At which pressure does the lattice parameter a of Ti2NbMo3N6 (P3m1) come to 2.9764 Å, within 0.0010 Å? This was determined from r2SCAN calculations in the unnamed code. Runs can only be performed at the following settings: 0, 2.5, 5 and 7.5 GPa.

The first run, at 0 GPa, gives 2.9840 Å. The value so far is too high. Since pressure usually shortens the lattice parameters, the next run uses 2.5 GPa, which gives 2.9760 Å. The target of 2.9764 Å is thus met within tolerance, and the search stops here. If the runs are interpolated, exactly 2.9764 Å corresponds to about 2.38 GPa.